# Finding the biaxial strain in the (001) plane that gives InCuGeSe4 (I-4) the minimum direct gap we want

Our goal here is a minimum direct gap of 1.08 eV for InCuGeSe4 (I-4), within 0.01 eV. We vary the biaxial strain in the (001) plane and calculate each setting with r2SCAN in GPAW. Here the calculations cover -2, -1, 0, +1 and +2 % and no other settings.

We start at 0 % and get 1.05 eV. We're below the target, but with a single run we can't tell which direction helps. So we run at +2 % and get 1.10 eV. The linear estimate from the last two runs puts the target at about +1.2 %. So we go to +1 %, the nearest setting we have, which gives 1.08 eV. That falls inside the tolerance around the target, and we are done after three runs.